Our task is to find, among 9 crystals that contain tungsten, a crystal with a density of states near the Fermi level of 0.35 states/eV per atom, within 0.02 states/eV per atom. Each candidate is calculated in turn with rev-vdW-DF2, using CP2K. The crystal structures used here had been relaxed beforehand with PBE+D3(BJ). As a guide, the following table gives the known mean atomic mass of each candidate.

<table>
<tr><th>candidate</th><th>structure</th><th>mean atomic mass (u)</th></tr>
<tr><td>WSbBr</td><td>P-6m2</td><td>128.50</td></tr>
<tr><td>NbWTe2S2</td><td>P3m1</td><td>99.34</td></tr>
<tr><td>NbWMoS6</td><td>Cm</td><td>62.78</td></tr>
<tr><td>ReWSe2S2</td><td>P-6m2</td><td>98.69</td></tr>
<tr><td>TaWSe2S2</td><td>P3m1</td><td>97.81</td></tr>
<tr><td>WP2</td><td>I4/mmm</td><td>81.93</td></tr>
<tr><td>WBiBr</td><td>P-6m2</td><td>157.57</td></tr>
<tr><td>WAsBr</td><td>P-6m2</td><td>112.89</td></tr>
<tr><td>WPBr</td><td>P-6m2</td><td>98.24</td></tr>
</table>

Earlier results for crystals that contain tungsten show that those with a higher mean atomic mass mostly have a higher density of states near the Fermi level, and this guides our choice among the candidates. For the first candidate, WSbBr, the density of states near the Fermi level comes to 0.75 states/eV per atom. Since the result is too high, WP2 comes next. Its mean atomic mass of 81.93 u is lower. The calculation gives 0.54 states/eV per atom. This is too high, so a crystal with a lower mean atomic mass is chosen next: NbWMoS6, with a mean atomic mass of 62.78 u. It gives 0.33 states/eV per atom. Since this is within the tolerance of the target, this crystal is the one we were looking for.